Among 10 crystals that contain germanium, one with a minimum direct gap of 2.38 eV (tolerance 0.20 eV) is sought. Each candidate is calculated separately, PBE0@PBE in GPAW. The calculations used structures previously relaxed with PBE.

Known mean atomic mass of each candidate:

| candidate | structure | mean atomic mass (u) |
|---|---|---|
| SiGe3Sn2N8 | C2 | 42.5 |
| Si5Ge6Sn | Cm | 57.9 |
| GeSn2N4 | I-42d | 52.3 |
| GeSnO4 | Pmmm | 42.6 |
| GeSiO3 | cubic perovskite | 29.7 |
| Si5GeN8 | R-3m | 23.2 |
| MgZnSiGeO6 | R3 | 28.6 |
| SiGe3N4O2 | P1 | 33.4 |
| Ge2SnN4 | R3m | 45.7 |
| SiGeO4 | I-4 | 27.5 |

For crystals that contain germanium, earlier results link mean atomic mass and minimum direct gap: where the mean atomic mass is higher, the minimum direct gap is mostly smaller. This sets the order of the search.

The search starts at Si5GeN8, which gives a minimum direct gap of 4.33 eV.

To bring the value down, SiGe3N4O2 is chosen for its higher mean atomic mass (33.4 u). Result: 5.35 eV.

The result for SiGe3N4O2 moved away from the target, against the rule of thumb. Mean atomic mass is not all that counts. The search continues. To bring the value down, GeSn2N4 is chosen for its higher mean atomic mass (52.3 u). Result: 2.04 eV.

The result is too low. Moving to a lower mean atomic mass, Ge2SnN4 at 45.7 u gives 2.50 eV.

That is within the tolerance around the target of 2.38 eV, so this crystal is the answer. The search took four runs.